## Matching a required effective electron mass within a set of crystals that contain aluminium

The task is to pick out, from 9 crystals that contain aluminium, a crystal whose effective electron mass is 0.42 mₑ within 0.02 mₑ. Candidates are run one after another with PBEsol in Quantum ESPRESSO. Earlier calculations already give the band gap of every candidate. Listed below.

| candidate | band gap (eV) |
|---|---|
| Li4TaAlO6 (Amm2) | 3.158 |
| Ba2SrAl3Si3H3 (R3) | 0.557 |
| YAl3N4 (C2/m) | 1.345 |
| AlGaCu2O4 (P-31m) | 1.458 |
| Li3AlGa2SO5 (P1) | 3.095 |
| ZrAlAu (half-Heusler) | 0.451 |
| MgZnAl4Te8 (F-43m) | 0.592 |
| Al2Ga3N5 (Imm2) | 2.545 |
| Cs2Al2Sb2O7 (P-3m1) | 3.565 |

For crystals that contain aluminium, a larger band gap has mostly gone with a larger effective electron mass in earlier results. This guides the choice here. First candidate: Ba2SrAl3Si3H3, effective electron mass 0.27 mₑ. Result below target. Next candidate YAl3N4, whose band gap of 1.345 eV is larger. It gives 0.43 mₑ. Match found: this is the crystal that was looked for. Search closed.